How to tune the transverse speed of sound of In4SbP3 (P-43m) through the share of P replaced by As

We look for the share of P replaced by As at which In4SbP3 (P-43m) has a transverse speed of sound of 2.151 km/s. A result within 0.020 km/s of this counts as a match. All runs use PET-MAD-S 1.6 in UPET 0.3.1. We cannot choose any setting we like here. The only ones we can run are 0, 33.3, 66.7 and 100 %.

To start, we run the calculation at 33.3 %. It gives 2.197 km/s.

The value is above the target. With only one result, we do not yet know which direction lowers it, so we try 66.7 % next and get 2.093 km/s.

The search ends without a matching setting. The target of 2.151 km/s lies between the results for 33.3 % and 66.7 %, which are neighbouring settings, but neither result is within the tolerance. The closer of the two is 33.3 %, with 2.197 km/s. A straight line between the two results would reach the target at about 48 %.